For Ba3Zr2HfO9 (Cmmm), the biaxial strain in the (001) plane yielding a strain normal to the plane of -1.4 % to within 0.2 % is sought. PBEsol calculations with VASP are used for this purpose. The accessible settings were limited to -3, -1.5, +1.5 and +3 %, and no intermediate values were considered.

An initial run at -3 % yields 1.7 %.

-1.5 % was tried next, because the value so far was too high and a crystal that is stretched in a plane usually gets thinner across it. It gave 0.8 %.

The target is estimated at roughly +2.2 % by a straight line through the last two points. The calculation is performed at the nearest available setting, +1.5 %, giving -0.7 %.

From a straight line through the two most recent results, the target is expected at about +2.9 %. At +3 %, the nearest available setting, -1.4 % is obtained.

The tolerance is therefore satisfied, and the search was completed after four runs.